### Finding the share of Br replaced by I at which MgFeBr3Cl (single layer) reaches a set lattice parameter b

Question: which share of Br replaced by I gives MgFeBr3Cl (single layer) a lattice parameter b of 6.958 Å, within 0.020 Å? It is answered by runs with r2SCAN in VASP. Results can be obtained for 0, 66.7, 83.3 and 100 %, and for no other settings.

Run one is made at 83.3 % and gives 6.884 Å. Too low so far. A second run at 0 %, needed to see the direction, gives 6.537 Å. Turning around after the wrong step, the run at 100 % gives 6.966 Å. That result is close enough to the target of 6.958 Å, and the search stops after three runs. By interpolation, the setting for exactly 6.958 Å is about 98.4 %.